### The pressure at which BaAl4 (I4/mmm) reaches a target lattice parameter a

The lattice parameter a of BaAl4 (I4/mmm) is to be brought to 4.51 Å, within 0.01 Å, by adjusting the pressure. Each setting is calculated with optB86b-vdW using VASP 6.6.1. Calculations are available only at the following settings: 0, 2, 4 and 6 GPa.

The search begins at 4 GPa, which gives 4.45 Å.
As the result to date is too low, and because pressure usually shortens the lattice parameters, the search moves to 2 GPa. This gives 4.51 Å.
That is within the tolerance: 2 GPa gives 4.51 Å, and two runs were needed in all.